## Search of crystals that contain germanium for a set value of minimum direct gap

Which of 16 crystals that contain germanium has a minimum direct gap of 5.702 eV, within 0.200 eV? To answer this, the minimum direct gap is calculated for one candidate at a time with PBE in VASP.

Values of the formation energy for all candidates, obtained in earlier calculations, are collected in the table below.

\begin{tabular}{lrr}
\hline
candidate & structure & formation energy (eV/atom) \\
\hline
SiGe2SnO8 & Immm & -1.80 \\
MgGeO2 & Cmc2\_1 & -1.72 \\
CaMoGeO6 & P312 & -2.14 \\
ZrGeO4 & P2\_1/c & -2.44 \\
Sc2GeTe4 & I-4m2 & -0.81 \\
Ag2GeS3 & Cc & -0.22 \\
SiGeO4 & Pmn2\_1 & -2.09 \\
GePbSb2TeSe4 & Cm & -0.24 \\
CsGeI2Cl & Pmmm & -1.04 \\
HfGeO4 & I4\_1md & -2.50 \\
Si5Ge2 & Imma & 0.01 \\
SiGe3SnPbN8 & Pm & 0.14 \\
RbKGeF6 & P3m1 & -2.74 \\
Zn3GeO4 & P3m1 & -1.22 \\
CsRbGeF6 & P3m1 & -2.75 \\
SiGeO4 & P6\_3mc & -2.14 \\
\hline
\end{tabular}

Previous work on crystals that contain germanium shows that a higher formation energy usually goes with a smaller minimum direct gap. Within crystals that contain germanium, this serves as a guide when choosing which candidate to calculate.

The first calculation, for CaMoGeO6, yields 2.084 eV. The result is below the target, which points to a crystal with a lower formation energy. CsRbGeF6, whose formation energy is -2.75 eV/atom, gives 5.786 eV. This crystal matches the target within the tolerance and is the one sought.